**A crystal with a set band gap, sought among crystals of four elements**

We look among 12 crystals of four elements for one with a band gap of 1.89 eV, within 0.08 eV. The candidates are calculated one after the other with WC, using GPAW. Before these calculations, the structures were relaxed with r2SCAN.

The table below gives the mean atomic mass of each candidate, which is known in advance.

| candidate | structure | mean atomic mass (u) |
|---|---|---|
| MgHfIn2O6 | P-3m1 | 52.84 |
| K2SnPbCl6 | P4/mmm | 61.68 |
| LuScB2S6 | R-3 | 43.39 |
| AlIn2AsP2 | Imm2 | 65.58 |
| TiGe2SnO6 | Fm-3m | 40.78 |
| Sr2TaRuO6 | P4/mmm | 55.33 |
| Al3AsPN | Imm2 | 33.47 |
| Hf2AlInO6 | P4/mmm | 59.48 |
| AlIn5As2P4 | Pmm2 | 72.90 |
| ScGe3H3O6 | R3m | 27.84 |
| LuTa2AlO8 | P2 | 57.65 |
| SiSnPbC | P3m1 | 91.50 |

Earlier results for crystals of four elements show that those with a higher mean atomic mass mostly have a smaller band gap. This guides the choice of the next candidate. We start with LuScB2S6. Its band gap is 1.57 eV. That is too low, so the next candidate is a crystal with a lower mean atomic mass: TiGe2SnO6, whose mean atomic mass is 40.78 u. It gives 1.79 eV. The result is below the target. We therefore move to a lower mean atomic mass and take Al3AsPN (33.47 u), which gives 0.42 eV. Here the rule of thumb fails, as Al3AsPN is further from the target. Since mean atomic mass is not all that counts, we proceed with the search. As the result lies below the target, the next choice is ScGe3H3O6, with a lower mean atomic mass of 27.84 u. It gives 1.89 eV. Since this agrees with 1.89 eV, the crystal sought has been found, after four runs.